Calculations with PBE, carried out in ABINIT 10.8.3, are used to find the share of N replaced by P that brings the mean nearest-neighbour distance of AlN (wurtzite) to 1.888 Å, within 0.020 Å. Runs exist for 0, 16.7, 66.7, 83.3 and 100 % only.

The first run, at 83.3 %, gives 2.186 Å. This is too high. A single run does not show which way to go, so a second run is made at 16.7 %. It gives 1.943 Å. On a straight line through the previous two results the target falls at about 2 %. Running at 0 %, the nearest setting, gives 1.902 Å. With that, the result lies within the tolerance, and the search stops after three runs.